Using the unnamed code with HSE06, we go through 12 crystals that contain yttrium, one at a time, to find an elastic constant C12 of 166.8 GPa within 6.0 GPa. Earlier work has given us the formation energy for all candidates, shown in the following table.

```
candidate          formation energy (eV/atom)
Y3CuN (Pm-3m)                         -0.6911
Y2S3 (P-3m1)                          -2.2376
Y3GaO (Pm-3m)                         -1.4722
Y3InO (Pm-3m)                         -1.5037
Y3MgO (Pm-3m)                         -1.2510
CaYFe2O5 (P4/mmm)                     -2.4014
SrYFe2O5 (P4/mmm)                     -2.4618
Y3MgN (Pm-3m)                         -0.7984
Y3Mg2Zn (P-3m1)                       -0.2060
Y3Zn2Au (P4/mmm)                      -0.5712
Y3Mg2Sn (P-3m1)                       -0.4147
Y3Zn2Cu (P4/mmm)                      -0.3427
```

Among crystals that contain yttrium, a higher formation energy has mostly gone with a lower elastic constant C12 in earlier results, which helps us decide what to try. For Y2S3, the first candidate, we obtain 66.9 GPa. We need to go up, so we try a lower formation energy: SrYFe2O5 at -2.4618 eV/atom, which gives 170.8 GPa. With this result within the tolerance, we have found our crystal after two runs in total.